### Determination of the biaxial strain in the (100) plane at which AlGaO3 (Cm) reaches a target density

This search determines the biaxial strain in the (100) plane that brings the density of AlGaO3 (Cm) to 4.726 g/cm³, within 0.006 g/cm³. Calculations use PBEsol and are performed in VASP. Runs are available only at the following settings: 0, +1, +2 and +3 %.

The initial calculation at 0 % yields 4.806 g/cm³.

The current result is too high. It is known that stretching a crystal usually lowers its density. Accordingly, +2 % is chosen next. Result: 4.729 g/cm³.

The search is terminated: the tolerance is satisfied after two runs.